For W2C (CdI2 type), the question is which biaxial strain in the (0001) plane yields a minimum optical phonon frequency of 78.8 cm⁻¹ within 0.4 cm⁻¹. Calculations with MACE-MPA-0, carried out in MACE, provide the answer. No settings other than -1.6, -0.8, 0, +0.8 and +1.6 % were considered in the runs.

At 0 %, the initial run returns 81.0 cm⁻¹. The value is too high, but with only one point the direction is unclear. A run at +0.8 % gives 78.6 cm⁻¹. The value falls within the tolerance, and the search stops here, having used two runs.